Tuning the transverse strain of Ag2O (CdI2 type) by strain along [11-20] under uniaxial stress

The aim is to find the strain along [11-20] under uniaxial stress that brings the transverse strain of Ag2O (CdI2 type) to -0.344 % within 0.070 %, using r2SCAN calculations performed in the unnamed plane-wave code. The available runs are restricted to the settings -2, -1, +1 and +2 %.

The search starts at -2 %, where the result is 0.731 %. It is known that a crystal that is stretched in one direction usually shrinks across it. With the present value too high, the appropriate next setting is -1 %, and it gives 0.365 %.

From the last two runs, a linear estimate puts the target at approximately +0.9 %. The next run is therefore at +1 %, the nearest setting available, and gives -0.365 %. The value is within the tolerance of the target, so the search stops here, after three runs in total.